Our task is to find the biaxial strain in its plane at which TaWMoS6 (single layer) has a mean nearest-neighbour distance of 2.396 Å, within 0.001 Å. Calculations with PBEsol, run in GPAW, will answer it. The choice is restricted to -1.2, 0, +1.2 and +2.4 %, since these are the only settings at which a run can be made.

The search opens with a run at +2.4 %, which gives 2.418 Å. So far the value is too high. Physics gives a clear hint here: stretching a crystal usually moves its atoms apart. Following that hint, we move to +1.2 % and obtain 2.410 Å. A straight line through the last two runs reaches the target at about −0.9 %. The nearest setting available is −1.2 %, which gives 2.396 Å. That is close enough to the target of 2.396 Å, so we stop.